At what strain along [100] under uniaxial stress does the density of Ni3Cu3Sn2 (Pm) come to 9.496 g/cm³, within 0.005 g/cm³? This is settled by calculations with r2SCAN in the unnamed code. Runs could be performed at -2, -1, 0, +1 and +2 % and at no other settings.

A first calculation at 0 % gives 9.519 g/cm³. The result is too high, and because stretching a crystal usually lowers its density, the search moves to +1 %, where the value is 9.493 g/cm³. This lies within the tolerance, and the search ends after two runs. By interpolation between the runs, the setting for exactly 9.496 g/cm³ is about +0.88 %.